Calculations with MACE-MPA-0 in MACE search 12 crystals that contain lanthanum for a formation energy of -1.13 eV/atom, within 0.10 eV/atom. One candidate is calculated at a time.

For each candidate, the mean nearest-neighbour distance was calculated earlier. These values appear below.

```
candidate,mean nearest-neighbour distance (Å)
La2HfN2O2 (P-6m2),2.2883
CaLiLaHf3O9 (P3m1),2.0826
La2ScAlO6 (P-6m2),2.0617
LaCoSi (P4/nmm),2.5729
LaSc2BiO6 (P-3m1),2.1441
La2ZnGaNi8 (P-6m2),2.5324
LaScTa2O8 (P2),1.9899
LaCuPS (P4/nmm),2.6729
LaYAu2O4 (P-3m1),2.1154
LaHg (CsCl type),3.3951
La2TiAlS6 (P4/mmm),2.5263
La2LuYO6 (P2_1/c),2.2495
```

In crystals that contain lanthanum, the mean nearest-neighbour distance and the formation energy mostly rise together, as earlier results show. Those with a larger mean nearest-neighbour distance thus tend to have a higher formation energy. This guided the search.

The first candidate is La2TiAlS6. Its formation energy is -1.51 eV/atom.

This is too low. A crystal with a larger mean nearest-neighbour distance is next. This is LaCuPS, with a mean nearest-neighbour distance of 2.6729 Å. It gives -1.07 eV/atom.

This crystal is the one sought. The search needed two runs in total.